## Finding a crystal with a chosen lattice thermal conductivity at 300 K among crystals of space group R3m

We want a crystal with a lattice thermal conductivity at 300 K of 159.42 W/(m K), give or take 5.00 W/(m K), from a set of 11 crystals of space group R3m. Each candidate gets its own PET-MAD-S 1.6+D3(BJ) calculation in UPET 0.3.1. The mean atomic mass of every candidate is already known and listed below.

```
candidate    mean atomic mass (u)
AlGa4N5                     37.59
TiSiC2                      24.99
Mg2Cd3Te5                  102.38
AlGa4Sb5                    91.47
Zn2CdHgTe4                 119.27
MgTe                        75.95
Zn2CdHgSe4                  94.96
AlBAs2                      46.91
Zn2Cd3Te5                  110.60
MgCd4Te3Se2                101.47
Zn2CdHgS4                   71.50
```

The choice is guided by earlier results for crystals of space group R3m. There, crystals with a higher mean atomic mass mostly had a lower lattice thermal conductivity at 300 K. The first candidate is AlGa4N5. Its lattice thermal conductivity at 300 K comes out at 134.22 W/(m K). The value falls short, so we pick TiSiC2, with a lower mean atomic mass of 24.99 u. Its result is 156.30 W/(m K). So the answer is TiSiC2, with 156.30 W/(m K) against a target of 159.42 W/(m K).